# Which of the crystals that contain titanium has the wanted volume per atom?

Which of 13 crystals that contain titanium has a volume per atom of 13.0 Å³, within 0.3 Å³? We calculate the volume per atom with PBE in VASP, one candidate at a time. We already have the mean atomic mass for all candidates, as listed below.

| candidate | mean atomic mass (u) |
|---|---|
| TiTaN2O (Fmmm) | 54.6 |
| HfTi2Pb3O9 (Pmm2) | 69.3 |
| Sr2TiPbO6 (P4/mmm) | 52.6 |
| ZrTi3O8 (P2/m) | 30.2 |
| TiMoGe (R3m) | 72.1 |
| TiTaMo10 (I4/mmm) | 99.0 |
| YTiSO2 (P4/mmm) | 40.2 |
| TiZnSb2 (R3m) | 89.2 |
| TiVMoC2 (R3m) | 43.8 |
| TiTa3Si4 (Fmmm) | 87.9 |
| HfTi2C3 (I4/mmm) | 51.7 |
| TiNbAl2Ru4 (P4/mmm) | 74.9 |
| Ti2NbMoSi8 (C222) | 42.4 |

In earlier results for crystals that contain titanium, the mean atomic mass and the volume per atom mostly rise together, so a higher mean atomic mass points to a larger volume per atom. This guides the choice.

We begin with TiTaMo10. Its volume per atom comes out as 16.0 Å³. That is too high. Moving to a lower mean atomic mass, we take TiTa3Si4, whose mean atomic mass is 87.9 u. Its result is 15.6 Å³. Since the result is above the target, we look for a lower mean atomic mass. TiNbAl2Ru4, at 74.9 u, gives 14.4 Å³. From a linear estimate, a mean atomic mass of about 59.7 u should hit the target. Of the remaining crystals, TiTaN2O is closest at 54.6 u, and its result is 11.7 Å³. Drawing a straight line through the previous two points, the target should be near a mean atomic mass of 64.4 u. The nearest remaining candidate is HfTi2Pb3O9, at 69.3 u, which gives 13.9 Å³. After five runs, the search ends without a match. From the results so far and the rule that guided the search, the crystal we are looking for should have a mean atomic mass between 54.6 u and 69.3 u. However, none of the untried candidates falls in that range. The closest result was that of HfTi2Pb3O9, at 13.9 Å³.